Finding the pressure that gives GaInSbAs (R3m) the minimum direct gap we want

This example shows how to search for the pressure that brings the minimum direct gap of GaInSbAs (R3m) to 0.87 eV, within 0.03 eV. Each run is an mBJ calculation in VASP 6.6.1. Before these calculations, the crystal structures were relaxed with a different method, PBE. We are limited to a fixed set of settings here, namely 0, 2, 4 and 6 GPa, so no other values can be chosen.

Our first calculation is at 0 GPa. The result is 0.34 eV. As the first run was made at an end of the range and fell short, there is just one direction left to explore. Trying 2 GPa gives 0.56 eV. If we draw a straight line through the last two results, it meets the target at roughly 4.8 GPa. We therefore run at 4 GPa, the closest available setting, and get 0.73 eV. Using a linear estimate based on the last two runs, the target should lie at about 5.6 GPa. We try 6 GPa, the nearest available setting, which gives 0.87 eV. That is close enough. The answer is 6 GPa, giving 0.87 eV, found in four runs.